For AlIr (CsCl type), we want to find the pressure at which the maximum zone-centre phonon frequency without LO shift comes to 305.97 cm⁻¹, within 2.00 cm⁻¹. We answer this with calculations using r2SCAN in GPAW. We cannot choose any setting we like here. The only ones we can run are 0, 4, 8, 12 and 16 GPa.

Our first calculation is at 0 GPa, and the result is 294.38 cm⁻¹. With 4 GPa, the next run gives 304.96 cm⁻¹. We chose this setting because the first run, made at one end of the range, gave a value that was too low, which leaves only the settings on one side. So the answer is 4 GPa, where the value is 304.96 cm⁻¹. We reached the target of 305.97 cm⁻¹ in two runs.